At which biaxial strain in the (001) plane does the density of Ba2ZrTiO6 (P4mm) reach 6.248 g/cm³, within 0.020 g/cm³? Calculations with PBEsol in VASP answer this. Only the values -3, -1.5, 0, +1.5 and +3 % can be sampled in the calculations.

At 0 %, the first run gives 6.179 g/cm³. The last value was too low. It is known that stretching a crystal usually lowers its density. This points to -3 % as the next setting. The run gave 6.371 g/cm³. A straight line through the last two runs reaches the target at about -1.1 %. The nearest available setting is -1.5 %, which gives 6.288 g/cm³. The search stops here with no result within the tolerance. The neighbouring settings -1.5 % and 0 % bracket the target of 6.248 g/cm³. The closer one is -1.5 %, at 6.288 g/cm³. A linear estimate between them puts the target at about -0.9 %.